### On the choice of pressure that gives Nb3WSeS7 (P3m1) a desired lattice parameter c

For Nb3WSeS7 (P3m1), the aim is to find the pressure at which the lattice parameter c comes to 23.7272 Å within 0.0600 Å. Calculations with PBE+D3(BJ), carried out in VASP 6.6.1, settle the matter. At our disposal are runs at the settings 0, 1.5, 3 and 6 GPa and at no others, and it is within this set that the answer has to be found.

The search opens with a run at 0 GPa, which gives 24.1315 Å. It is known that pressure usually shortens the lattice parameters. With the current value too high, this fixes the side on which the search must continue, and the run with 3 GPa returned 23.3665 Å.

A linear estimate from the last two results places the target at about 1.6 GPa, so the next run is made at 1.5 GPa, the closest setting available, and gives 23.6969 Å. This meets the target 23.7272 Å within the tolerance, which concludes the search after three runs.